Which of the films that contain aluminium has the wanted ionisation energy

This search covers 10 films that contain aluminium. The target ionisation energy is 5.807 eV, with a tolerance of 0.080 eV. One candidate at a time is calculated with LAK, using VASP. The geometries come from an earlier relaxation with PBE, a separate method.

We already have the band gap of each candidate from earlier calculations. The values are as follows.

| candidate | crystal structure | film | band gap (eV) |
|---|---|---|---|
| AlAs(110) | zinc blende | 4.1 Å | 2.41 |
| Al2InP3(010) | – | 12 Å, P at the surface | 1.72 |
| Al4InAs2P3(11-20) | R3m | 4.0 Å | 2.56 |
| Al2Ga2InAs5(010) | Cm | 8.2 Å | 1.61 |
| Al2O3(10-11) | R-3c | 7.9 Å | 4.36 |
| LiAlO2(001) | P4_12_12 | 7.9 Å | 4.31 |
| Al2GaSb2As(11-20) | P3m1 | 8.6 Å | 1.21 |
| ScAl2InN4(11-20) | R-3m | 6.2 Å | 0.38 |
| AlSb(110) | zinc blende | 17.6 Å | 1.09 |
| Al2BiAs(11-20) | P3m1 | 12.8 Å | 0.96 |

Within films that contain aluminium, crystals with a larger band gap mostly show a higher ionisation energy. This comes from earlier results. It guides which candidate we try.

The search begins with Al4InAs2P3(11-20), which gives 6.086 eV.

The value is too high. We therefore choose a crystal with a smaller band gap. That crystal is Al2InP3(010), with 1.72 eV. It gives 5.952 eV.

A straight line through the last two results puts the target at a band gap of about 0.81 eV. Among the remaining candidates, Al2BiAs(11-20) comes nearest, at 0.96 eV. It gives 4.481 eV.

A linear estimate suggests a band gap of about 1.65 eV. No remaining candidate is closer to this than Al2Ga2InAs5(010), at 1.61 eV. The calculation gives 5.444 eV.

The search ends here without a match. The results so far, together with the rule that guided the search, place the wanted band gap between 1.61 eV and 1.72 eV. None of the untried candidates has a band gap in that range. The closest result was that of Al2InP3(010), at 5.952 eV.